To answer at which biaxial strain in the (010) plane the mean nearest-neighbour distance of Ti4Mo4C5 (Cm) reaches 2.085 Å within 0.001 Å, runs with r2SCAN in the unnamed plane-wave code are carried out. Within this work, runs are possible at -1, 0, +1 and +2 % and at no other settings.

The first run, at 0 %, gives 2.091 Å.

It is known that stretching a crystal usually moves its atoms apart. With the present value too high, the next run therefore uses −1 %, which yields 2.085 Å. Here the tolerance is met, and the search stops after two runs in total.